# Which of the crystals that contain scandium has the wanted mean nearest-neighbour distance?

Here the question is which of 12 crystals that contain scandium reaches a mean nearest-neighbour distance of 2.31 Å, within 0.04 Å. The candidates are calculated with PBEsol in VASP, one at a time. For each candidate we already know the mean atomic mass, as the following table shows.

| candidate | mean atomic mass (u) |
|---|---|
| ScGa2In3N6 (Cm) | 51.1 |
| Sc2HfNbAg4 (Pmm2) | 99.1 |
| SmScIr4 (F-43m) | 160.7 |
| Sc2ZnSiO6 (P-6m2) | 27.9 |
| BaScNbPbO6 (R3) | 57.8 |
| Sc2AlGa4InO12 (P1) | 35.1 |
| MgSc2In2CdO8 (Pm) | 41.7 |
| CaSc2Sn2 (P4mm) | 73.5 |
| ScAl3N4 (P-43m) | 22.7 |
| ScTi6Mo (P-6m2) | 53.5 |
| ScHf3B8 (P6/mmm) | 55.6 |
| La5ScO9 (R3) | 58.9 |

Since earlier results for crystals that contain scandium show that a higher mean atomic mass mostly goes with a larger mean nearest-neighbour distance, we can use the mean atomic mass to guide the choice.

1. Our first choice is CaSc2Sn2, and its mean nearest-neighbour distance turns out to be 2.88 Å.
2. This is too high, so a crystal with a lower mean atomic mass comes next: Sc2ZnSiO6, with 27.9 u. It gives 1.87 Å.
3. A straight line through the last two results puts the target at a mean atomic mass of about 47.8 u. Of the remaining candidates, ScGa2In3N6 comes nearest, with 51.1 u, and gives 2.02 Å.
4. That is too low, so the next candidate should have a higher mean atomic mass: La5ScO9 (R3), at 58.9 u. It gives 2.26 Å.

After four runs, it is worth taking stock. The rule behind the search, together with the values computed so far, places the wanted mean atomic mass between 58.9 u and 73.5 u. None of the candidates left to try has a value in that interval, so the search stops at this point. Of the crystals computed, La5ScO9 (R3) came closest, at 2.26 Å.